To find which of 16 crystals that contain tungsten reaches a density of states near the Fermi level of 0.56 states/eV per atom (within 0.02 states/eV per atom), candidates were run one by one with PBEsol in CP2K. Each candidate's mean atomic mass is available beforehand, as listed here.

| candidate | mean atomic mass (u) |
|---|---|
| AlRu2W (Heusler) | 103 |
| WMo6 (Fmmm) | 109 |
| TaWSi2C4 (P3m1) | 59 |
| AlFe2W (Heusler) | 81 |
| WMo2Si2Ge4 (C2/m) | 80 |
| PtRuW2 (Pmm2) | 166 |
| TaW3 (Ama2) | 183 |
| WP (Pnma) | 107 |
| WMo (R-3m) | 140 |
| HfAl2W3C2 (P3m1) | 101 |
| ZnWO3 (R-3c) | 59 |
| NbW (CsCl type) | 138 |
| ZrTiW2Si4 (Pmm2) | 77 |
| ScPt2W (Amm2) | 155 |
| WN (Cm) | 99 |
| WSiGe (Cm) | 95 |

Within crystals that contain tungsten, the mean atomic mass and the density of states near the Fermi level have tended to rise together: those with a higher mean atomic mass mostly have a higher density of states near the Fermi level. This informs the choice. TaW3 was calculated first and gives 0.62 states/eV per atom. Next, PtRuW2, picked for its lower mean atomic mass of 166 u because the last value was too high. It returns 0.75 states/eV per atom. Contrary to the trend, PtRuW2 moves the result away from the target. The search proceeds with mean atomic mass as a rough guide only. Next, NbW, picked for its lower mean atomic mass of 138 u because the last value was too high. It returns 0.58 states/eV per atom. The crystal meets the requirement, so no further candidates are checked. Total: three runs.